Using r2SCAN in VASP, we look for the biaxial strain in the (001) plane at which the density of Al2Ga2InAs5 (Cm) comes to 4.82 g/cm³, with a tolerance of 0.01 g/cm³. Our runs are limited to the settings -2, -1, 0, +1 and +2 %.

At 0 %, our first run yields 4.76 g/cm³. The current value is too low, and stretching a crystal usually lowers its density. The next setting is therefore −2 %. It returns 4.88 g/cm³. A linear estimate from the last two points puts the target at about −1.0 %. The closest setting available is −1 %, and it yields 4.82 g/cm³. The search stops here, with three runs in total, because this value matches 4.82 g/cm³ closely enough.